Task: find the pressure at which the lattice parameter c of WMoTe4 (Cm) reaches 6.0610 Å, within 0.0050 Å. Each run calculates the lattice parameter c with PBE+D3(BJ) in GPAW. Only the settings 0, 1, 2, 3 and 4 GPa are available for runs.

At 3 GPa, the first calculation gives 5.9909 Å. The value is too low, and pressure usually shortens the lattice parameters. The next setting is therefore 2 GPa, with a result of 6.0136 Å. From a straight line through the last two results, the target lies near -0.1 GPa. At 0 GPa, the closest available setting, the result is 6.0624 Å. The tolerance is met, which completes the search after three runs.